Selecting the share of Si replaced by Ge for a given lattice parameter a in ZrPtSi2 (Pmma)

For ZrPtSi2 (Pmma), the share of Si replaced by Ge is to be found at which the lattice parameter a equals 7.4364 Å within 0.0200 Å. To this end, a series of calculations is performed in MACE 0.3.16 with MACE-MPA-0. Runs were possible at 0, 25, 50, 75 and 100 % only, and the discussion below is confined to these settings.

Beginning at 100 %, the first run returns 7.5393 Å. An extreme setting was chosen for the first run, and the result exceeds the target. Consequently the search is confined to one side of the range. The next run, at 50 %, returns 7.3793 Å. Linear estimation from the two latest runs suggests a setting of about 68 %. The nearest available choice, 75 %, is calculated next and yields 7.4728 Å. A linear interpolation between the results for 50 % and 75 % suggests that the target of 7.4364 Å would be reached at approximately 65 %. These two settings are neighbours, however, and neither yields a result within the tolerance, so the search ends without a match. The closer of them is 75 %, with 7.4728 Å.